## Locating a target electron affinity among films that contain silicon

One candidate at a time, the electron affinity of 12 films that contain silicon is calculated with r2SCAN in VASP 6.6.1 until one lies within 0.1 eV of 4.7 eV. For each candidate, the band gap is already known from earlier calculations:

| candidate | crystal structure | film | band gap (eV) |
|---|---|---|---|
| Si2GeSnC2(11-20) | P3m1 | 3.5 Å | 1.123 |
| CdAg2SiS4(100) | I-42m | 5.5 Å | 2.792 |
| CuSi2N3(110) | Cmc2_1 | 9.5 Å | 2.353 |
| SiGeSnN4(010) | P2_1/m | 6.3 Å | 0.995 |
| SiGe(0001) | P-6m2 | 6.4 Å, H-capped | 1.287 |
| Si3Sn(001) | Cmcm | 6.0 Å, H-capped | 1.676 |
| HfSiC2(11-20) | P3m1 | 5.0 Å | 0.638 |
| Cu2SiSe3(010) | Cc | 17.4 Å | 0.529 |
| SiO2(001) | C2/c | 10.3 Å | 2.589 |
| Al2Si2O7(001) | C2/c | 4.4 Å | 4.491 |
| HfSi2C3(110) | Cmc2_1 | 5.0 Å | 1.340 |
| CdSiSbN(11-20) | P3m1 | 7.8 Å | 1.304 |

For films that contain silicon, earlier results point to a link: a larger band gap usually comes with a smaller electron affinity. The search uses this as a guide.

The search opens with CdSiSbN(11-20), which gives 3.7 eV.

Since the result is below the target, the next candidate has a smaller band gap. The choice is Cu2SiSe3(010) (0.529 eV), which gives 4.7 eV.

Here the search stops, since this crystal meets the target within the tolerance.